The question is which of 10 crystals of space group I4/mmm that contain molybdenum reaches a density of 13.2 g/cm³, with a tolerance of 0.3 g/cm³. Candidates are calculated individually with MACE-MPA-0 in MACE.

Each candidate's mean atomic mass is known beforehand and is given in the table below.

| candidate | mean atomic mass (u) |
|---|---|
| BaMo2As2 | 96 |
| Pd8Mo | 105 |
| Ba2MnMoO6 | 52 |
| W2MoN3 | 84 |
| Hf2MoSi6 | 69 |
| WMo2 | 125 |
| MoPb2 | 170 |
| Al2Mo | 50 |
| TiMoGe | 72 |
| Al3Mo | 44 |

Among crystals of space group I4/mmm that contain molybdenum, a higher mean atomic mass has mostly gone with a higher density in earlier results. The choice of candidates follows this trend. For the first candidate, TiMoGe, the density comes out as 7.6 g/cm³. The value falls short of the target, so the search moves to a higher mean atomic mass. WMo2, at 125 u, gives 13.2 g/cm³. This crystal meets the target, which ends the search.